Finding the biaxial strain in the (100) plane that gives Zr4HfO10 (I4/m) the wanted density

We want the biaxial strain in the (100) plane at which Zr4HfO10 (I4/m) has a density of 6.92 g/cm³, within 0.01 g/cm³. The calculations for this are done with PBE in VASP. For this question, the runs are limited to 0, +0.5, +1 and +1.5 %. Other settings cannot be computed here.

The calculation at 0 % comes first and gives 7.01 g/cm³. Our result is too high, so we need to move the setting. We know that stretching a crystal usually lowers its density. That points us to +1 %, which gives 6.92 g/cm³. This result is within the tolerance, and we are done after two runs.